For SrZrAl2O6 (I-42m), the pressure was sought at which the density equalled 5.429 g/cm³ to within 0.010 g/cm³. All runs used PBEsol in Quantum ESPRESSO. Runs were restricted to 0, 2.5, 5 and 10 GPa.

Run one was done at 0 GPa and gave 5.401 g/cm³. It was known that pressure raises the density. As the current value was too low, the search moved to 2.5 GPa, which gave 5.469 g/cm³. Between the neighbouring settings 0 GPa and 2.5 GPa the result crossed 5.429 g/cm³, but no available setting came within the tolerance. The best result was 5.401 g/cm³, from 0 GPa. A linear estimate placed the crossing near 1.0 GPa.